The aim was to find the biaxial strain in the (001) plane at which the mean nearest-neighbour distance of Ge (diamond) reached 2.468 Å, within 0.001 Å. This was answered with PBEsol calculations in GPAW. The set of settings was fixed in advance at 0, +0.5, +1 and +1.5 %, so runs could be made at these values only.

A first run at 0 % gave 2.463 Å.

Because stretching a crystal usually moves its atoms apart and the value so far was too low, the setting +1 % was tried next. It gave 2.473 Å.

The last two runs, joined by a straight line, met the target near +0.50 %. The next run used +0.5 %, as near as was available, and gave 2.468 Å.

The result fell within the tolerance, and no further runs were needed.

A record of all runs, in the order in which they were performed, is given below.

| strain (%) | mean nearest-neighbour distance (Å) |
|---|---|
| 0 | 2.463 |
| 1 | 2.473 |
| 0.5 | 2.468 |